At what pressure does the volume per atom of Ca2ZrTiO6 (P4/mmm) reach 12.80 Å³, within 0.03 Å³? Calculations with PBE in Quantum ESPRESSO 7.5 were used to find out. Bear in mind that we can only look at 0, 3, 6 and 9 GPa, since those are the settings for which runs can be done here.

The first run, at 0 GPa, gives 13.01 Å³. The value so far is too high. Since pressure lowers the volume per atom, the next setting to try is 6 GPa, which gives 12.57 Å³.

A straight-line estimate through the last two runs lands at about 2.9 GPa. Since 3 GPa is the nearest available setting, that was run next, giving 12.78 Å³. That meets the target within the tolerance, which ends the search after three runs.